At which pressure does the volume per atom of TaSbO5 (I4mm) equal 17.930 Å³, within 0.100 Å³? Calculations with MACE-MPA-0 in MACE 0.3.16 settle it. The search is limited to 0, 5, 10 and 20 GPa. Runs cannot be made at any other setting.

A first calculation at 0 GPa gives 18.970 Å³. So far the result is too high. Since pressure lowers the volume per atom, the search moves to 5 GPa. That run gives 18.185 Å³. The last step closed part of the gap. Going further, to 10 GPa, gives 17.518 Å³. The search ends without a match. The results for 5 GPa and 10 GPa bracket 17.930 Å³. No setting lies between them. Neither is close enough. The best is 5 GPa, which gives 18.185 Å³. A line through both results crosses the target near 6.9 GPa.